Calculations with PBEsol in VASP 6.6.1 are used to search 13 crystals that contain silicon. The target is an effective hole mass of 1.43 mₑ, with a tolerance of 0.06 mₑ. One candidate is calculated at a time.

Each candidate's band gap is available from earlier calculations. These values appear in the table that follows.

| candidate | structure | band gap (eV) |
|---|---|---|
| Cd2Si2AsP3 | C2 | 1.17 |
| ZrSiSe4 | I4_1/amd | 0.69 |
| Si2Ge | Imma | 0.36 |
| ZrSiO4 | Pmn2_1 | 2.51 |
| TiSiSn2O8 | Cmm2 | 1.93 |
| Si3Ge | Pmm2 | 0.34 |
| LiSiBS4 | I-4 | 2.91 |
| SiGeSn2O8 | Pmmn | 1.61 |
| LaSiO | R-3m | 0.48 |
| HfSi2GeO8 | Pm | 1.93 |
| SiPbS4 | I-4 | 0.85 |
| Hf4Ni4SiPb3 | P-43m | 0.35 |
| Si5SnC6 | C2 | 1.30 |

We draw on earlier results for crystals that contain silicon. In these, a larger band gap usually comes with a larger effective hole mass. The search is guided accordingly. First, Si3Ge is calculated. Its effective hole mass is 0.18 mₑ. The value is too low. A larger band gap is called for, so TiSiSn2O8 comes next (1.93 eV). The result is 1.56 mₑ. Too high. We move to a smaller band gap and select SiGeSn2O8, with 1.61 eV. There the value is 1.39 mₑ. The search is complete after three runs. This is the crystal sought.